### The share of Ga replaced by Al at which Ga8SbP7 (Cm) reaches a chosen density

This section determines the share of Ga replaced by Al for which Ga8SbP7 (Cm) attains a density of 4.1 g/cm³, to within 0.1 g/cm³, using PBE+D3(BJ) calculations in SIESTA 5.4.2. It should be kept in mind that the runs are restricted to the settings 0, 12.5, 62.5, 75 and 100 %.

As a starting point, a run at 62.5 % yields 3.3 g/cm³. With the value below the target and only one run available, it is not clear in which direction to proceed, so the setting is tried at 100 % as well. This gives 2.7 g/cm³. A linear estimate from the last two points puts the target at roughly 12 %. The next run is therefore made at 12.5 %, the nearest available setting, and gives 4.1 g/cm³. The value now agrees with the target of 4.1 g/cm³ within the tolerance, and the search is complete after three runs.